Point defects in crystals that contain nitrogen screened by maximum gap near the Fermi level

We seek, among 10 point defects in crystals that contain nitrogen, one whose maximum gap near the Fermi level is 1.71 eV within 0.07 eV, calculating the maximum gap near the Fermi level of one candidate at a time with PBEsol in VASP. For each candidate, the change in volume per atom is already available from earlier calculations:

| candidate | crystal structure | defect | change in volume (%) |
|---|---|---|---|
| YScAlN3 | P3m1 | Ge-doped, cell of 24 atoms | -0.1 |
| ScAlGa2N4 | P-42m | 12.5% C | 1.5 |
| Si2GeN4 | Cc | C-doped, cell of 28 atoms | 1.2 |
| GaN | wurtzite | Sc-doped, cell of 36 atoms | 1.3 |
| YAl2InN4 | P3m1 | 6.25% O, +3% biaxial strain in the (0001) plane | 0.5 |
| Sr2CN2Cl2 | C2/m | 25% S | 7.4 |
| AlN | rock salt | 12.5% C | 2.1 |
| Si3Ge2SnN8 | Pm | Sb-doped, cell of 28 atoms | 3.4 |
| Sc3InN4 | C2/m | 6.25% C | 0.7 |
| Al2GaInN4 | Pm | Mg-doped, cell of 32 atoms | 0.7 |

For point defects in crystals that contain nitrogen, earlier results indicate that change in volume per atom and maximum gap near the Fermi level mostly rise together: a larger change in volume per atom usually means a larger maximum gap near the Fermi level. The next candidate is picked on this basis.

The first candidate is YAl2InN4 with 6.25% O. Its maximum gap near the Fermi level: 1.00 eV. Too low. Next candidate, larger in change in volume per atom: AlN with 12.5% C (2.1 %), with 3.65 eV. Since the last result is too high, the next candidate has a smaller change in volume per atom: Sc3InN4 with 6.25% C, at 0.7 %, giving 0.35 eV. Estimate (straight line, last two results): change in volume per atom of 1.3 %. Remaining candidate closest to it: Sc-doped GaN, 1.3 %. Result: 2.06 eV. Linear estimate from the last two results: change in volume per atom about 1.2 %. Closest remaining candidate: C-doped Si2GeN4, at 1.2 %. Result: 1.77 eV. This crystal is the one sought, and the search ends.